Locating a required substitution energy among point defects in crystals that contain manganese

From a set of 10 point defects in crystals that contain manganese, a crystal with a substitution energy of 1.050 eV, within 0.060 eV, is to be found. For this, PET-OMat-S calculations in UPET are carried out on one candidate after another.

For each candidate, the change in volume per atom has already been calculated. The values are as follows.

```
candidate	crystal structure	defect	change in volume (%)
MnAl2FeRh4	P4/mmm	Ag-doped, cell of 32 atoms	0.9
MnNiP	P-62m	As-doped, cell of 27 atoms	1.8
MnAlFe2	Heusler	Mo-doped, cell of 32 atoms	2.2
MnAl12	Im-3	Ni-doped, cell of 26 atoms	-2.2
MnGaNi	P6_3/mmc	Cr-doped, cell of 36 atoms	-0.1
MnPd	CsCl type	Cu-doped, cell of 32 atoms	-0.8
MnAl	P4/mmm	Ge-doped, cell of 32 atoms	-0.2
MnRu2Sb	Heusler	Sc-doped, cell of 32 atoms	0.8
MnCo2Si	Heusler	Ga-doped, cell of 32 atoms	0.7
Mn2SeS	R-3m	I-doped, cell of 28 atoms	4.7
```

For point defects in crystals that contain manganese, the substitution energy is mostly higher where the change in volume per atom is larger, according to earlier results. This relation informs the selection. For Sc-doped MnRu2Sb, the first candidate, the result is -1.826 eV. Because the result lies below the target, the choice falls on a crystal with a larger change in volume per atom, namely I-doped Mn2SeS (4.7 %). The calculated value is 1.038 eV. The result matches the target of 1.050 eV within the tolerance, so this crystal is the one sought, found after two runs.